Zr2InC (P6_3/mmc): which biaxial strain in the (0001) plane gives a mean nearest-neighbour distance of 2.4976 Å, to within 0.0020 Å? Calculations with PBEsol in VASP should answer this. We are restricted to -1, 0, +1 and +2 %. Any other setting cannot be run.

Began at 0 % and got 2.5012 Å.

As the value is too high and stretching a crystal usually moves its atoms apart, the search moves to -1 %. This gives 2.4922 Å. The target of 2.4976 Å lies between the results of the neighbouring settings -1 % and 0 %. Both fall outside tolerance, so the search stops here. 0 % is the nearer, at 2.5012 Å. A straight line between them meets the target at roughly -0.4 %.